PBE calculations in GPAW are used to find the share of Bi replaced by P that gives Ca4BiSbO (I4mm) a band gap of 1.018 eV. A result within 0.010 eV counts as a match. The crystal structures had been relaxed with PBEsol before these calculations. The settings that can be computed are 0, 33.3, 66.7 and 100 %.

The search starts at 0 %. The result there is 0.866 eV. The search began at the end of the range. That first value was too low. So the remaining settings all lie on one side. Next comes 33.3 %, which gives 0.908 eV. The direction was right, the distance too short. A run at 66.7 % gives 1.021 eV. That is within the allowed distance from 1.018 eV. The search is complete. Interpolating between runs gives about 65.8 % for exactly 1.018 eV.